The search covers 9 crystals of three elements and seeks an effective hole mass of 2.000 mₑ, within 0.070 mₑ, using r2SCAN+D3(BJ)-ATM in the unnamed plane-wave code for one candidate after another.

The table below lists the band gap for each candidate, taken from earlier calculations.

```
candidate  structure  band gap (eV)
MgGeN2         I-42d          3.240
ZnSiO3           R3c          4.638
B6PN5             Cm          1.623
Al3AsP2         P3m1          1.686
Al3InAs4       P-43m          1.913
Zr3HfO8           P1          4.453
ScNbO4         P-4m2          2.293
YNbO4           C2/c          4.138
GaIn3Se4          Cm          0.871
```

In earlier results for crystals of three elements, the effective hole mass is mostly larger when the band gap is larger. The candidates are chosen with this in mind. The first candidate is Zr3HfO8. Its effective hole mass is 1.925 mₑ. Too low. A candidate with a larger band gap follows, namely ZnSiO3 at 4.638 eV, and yields 1.982 mₑ. The search ends here, after two runs, with this crystal as the answer.